A target uniaxial stress for BP (wurtzite): search over the strain along [11-20] under uniaxial stress

For BP (wurtzite), a uniaxial stress of 5.30 GPa is wanted, within 1.00 GPa. The strain along [11-20] under uniaxial stress that gives it is found from PBE calculations in VASP 6.6.1. No settings other than -3, -1.5, +1.5 and +3 % can be used for the runs.

At −1.5 %, a first value of −6.15 GPa is obtained.
+3 % is chosen next. The reason is that the current value is too low and more stretching needs more tensile stress. The run at +3 % gives 10.88 GPa.
A straight line through the last two runs reaches the target at about +1.5 %. The nearest available setting is +1.5 %. It gives 5.67 GPa.
The target of 5.30 GPa is therefore reached within the tolerance. The search stops here.

The runs are collected in the table below. They are given in the order in which they were carried out.

```json
[
  {"strain (%)": -1.5, "uniaxial stress (GPa)": -6.15},
  {"strain (%)": 3, "uniaxial stress (GPa)": 10.88},
  {"strain (%)": 1.5, "uniaxial stress (GPa)": 5.67}
]
```